We want the mean nearest-neighbour distance of CdZnS2 (P3m1) at 2.418 Å, within 0.002 Å, and need the biaxial strain in the (11-20) plane that gets us there. Method: MACE-MPA-0+D3(BJ), program: MACE 0.3.16. The available settings are limited to 0, +1.5, +3 and +4.5 %, and the answer must be sought among these.

Starting point 0 %, result 2.392 Å. With the value too low and knowing that stretching a crystal usually moves its atoms apart, we step over to +3 %. That run gives 2.419 Å.

That matches 2.418 Å within the tolerance. Search finished. If we interpolate between the runs, the exact value of 2.418 Å falls at about +2.89 %.